My question here is simple: what strain along [0001] under uniaxial stress brings the band gap of MoS2 (R3m) to 0.633 eV, give or take 0.008 eV? To find out, I ran LDA calculations in CP2K 2026.2. Only the following settings could be computed: -1, 0, +1 and +2 %.

I began with +1 %, which gives 0.741 eV. The result is too high, and I do not yet know which way to turn. At +2 %, I get 0.797 eV. Fitting a straight line to the last two runs points to about -0.9 %. The nearest setting, -1 %, gives 0.629 eV. That result lies within the tolerance, so three runs were all it took.